Question: at which pressure does the maximum zone-centre phonon frequency without LO shift of CuS (P4_2/mmc) reach 355.0 cm⁻¹, within 4.0 cm⁻¹? Answered by calculations with PBE in VASP. Given: calculations can be carried out at 0, 5, 10 and 20 GPa and at no intermediate or further setting.

First result, at 0 GPa, is 330.2 cm⁻¹. The starting setting was at one end of the range, and it fell short. Hence only settings on the opposite side are left, and 10 GPa is tried next, giving 373.6 cm⁻¹. The linear estimate is about 5.7 GPa, and the nearest setting available is 5 GPa. It gives 353.8 cm⁻¹. That meets the target of 355.0 cm⁻¹ within the tolerance, so no further run is needed.

The following table gives every run above, in chronological order.

```
pressure (GPa),"max. phonon at Γ, no LO shift (cm⁻¹)"
0,330.2
10,373.6
5,353.8
```